This search asks which of 15 phosphorus-doped crystals has a substitution energy of 1.249 eV, within 0.070 eV. We calculate the substitution energy with r2SCAN+D3(BJ) in the unnamed code, one candidate at a time.

The table below shows the change in volume per atom of each candidate, as found in earlier calculations.

| candidate | crystal structure | defect | change in volume (%) |
|---|---|---|---|
| TaMoSe2S2 | P-6m2 | P-doped, cell of 24 atoms | 0.102 |
| Zn2TeSe | P2 | P-doped, cell of 24 atoms | −1.251 |
| NbWSeS3 | Cm | P-doped, cell of 24 atoms | −0.554 |
| Sb2TeSe2 | R3m | P-doped, cell of 35 atoms | −1.263 |
| ZrPdSn | half-Heusler | P-doped, cell of 24 atoms | −1.778 |
| Hf2PtS6 | P-3m1 | P-doped, cell of 36 atoms | −1.625 |
| In2SeS | R3m | P-doped, cell of 32 atoms | −0.449 |
| NbWMo2S8 | Pm | P-doped, cell of 36 atoms | −0.534 |
| Zr2Hf2NbN5 | R3m | P-doped, cell of 40 atoms | 2.624 |
| ZrZnN2 | P3m1 | P-doped, cell of 36 atoms | 2.635 |
| Bi2Te2S | R-3m | P-doped, cell of 35 atoms | −2.169 |
| Bi2Sb4Te9 | Cm | P-doped, cell of 30 atoms | −2.230 |
| BiSb3Te5Se | R3m | P-doped, cell of 40 atoms | −1.640 |
| Li2O | antifluorite | P-doped, cell of 48 atoms | 6.437 |
| HfSn2SeS5 | P3m1 | P-doped, cell of 36 atoms | −0.456 |

For phosphorus-doped crystals, earlier results link a larger change in volume per atom to a higher substitution energy in most cases, and the choice of the next candidate follows this trend.

The first candidate is P-doped ZrZnN2, with a substitution energy of 1.335 eV.

That is too high, so the next candidate has a smaller change in volume per atom: P-doped Zr2Hf2NbN5, at 2.624 %. It gives 2.435 eV.

With P-doped Zr2Hf2NbN5, the value moves away from the target, which shows that the change in volume per atom is not the only factor at work. To bring the value down, the next candidate is P-doped TaMoSe2S2, with a smaller change in volume per atom of 0.102 %. It gives 2.217 eV.

Since the value is too high, we move to a smaller change in volume per atom and calculate P-doped Sb2TeSe2 (−1.263 %), which yields 1.261 eV.

With this result inside the tolerance, the search is complete.